# Screening crystals that contain lithium for a given mean nearest-neighbour distance

I search 10 crystals that contain lithium for a mean nearest-neighbour distance of 2.374 Å ± 0.030 Å, calculating one candidate after another with MACE-MPA-0 in MACE. Below, I list the known mean atomic mass of every candidate.

```json
[
  {"candidate": "Li2TaSbO6 (P4/m)", "mean atomic mass (u)": 41},
  {"candidate": "LiFePt2 (P4/mmm)", "mean atomic mass (u)": 113},
  {"candidate": "LiAu2Pt (P2/m)", "mean atomic mass (u)": 149},
  {"candidate": "Li2Ti3NbO8 (R-3m)", "mean atomic mass (u)": 27},
  {"candidate": "Li2TaVO6 (P4/m)", "mean atomic mass (u)": 34},
  {"candidate": "Li8TiO6 (P6_3cm)", "mean atomic mass (u)": 13},
  {"candidate": "Li2NbOsS6 (R-3)", "mean atomic mass (u)": 49},
  {"candidate": "CsLiTaNbO6 (R3m)", "mean atomic mass (u)": 51},
  {"candidate": "Na3Li2Ag3Se4 (Cm)", "mean atomic mass (u)": 60},
  {"candidate": "LiGd (CsCl type)", "mean atomic mass (u)": 82}
]
```

Among crystals that contain lithium, a higher mean atomic mass has mostly gone with a larger mean nearest-neighbour distance in earlier results. This guides which candidate I try next.

1. My first run is for LiGd. The mean nearest-neighbour distance is 3.238 Å.
2. Above the target, so the next candidate should have a lower mean atomic mass. Li8TiO6, at 13 u, gives 1.927 Å.
3. Fitting a straight line to the last two results gives a mean atomic mass of about 37 u. The nearest candidate left is Li2TaVO6, at 34 u, which gives 2.001 Å.
4. The result is below the target. Next is Na3Li2Ag3Se4, whose mean atomic mass is higher at 60 u. It gives 2.698 Å.
5. From a straight line through the two latest results, the target lies near a mean atomic mass of 48 u. Li2NbOsS6, with 49 u, is closest and gives 2.392 Å.

That puts it within the tolerance of the target, so this is the crystal sought, found after five runs.